This section determines the share of Sc replaced by Ga that brings the lattice parameter c of Sc2GeO5 (C2/c) to 10.77 Å, to within 0.02 Å, using MACE-MPA-0 as implemented in MACE 0.3.16. Calculations are available only at the settings 0, 33.3, 41.7, 91.7 and 100 %.

Starting at 33.3 %, the calculation produces 10.67 Å.

This is too low. A single run does not show which way the setting should move, so a second run is made at 0 %. It gives 10.77 Å.

This meets the target of 10.77 Å within the tolerance, and the search concludes after two runs.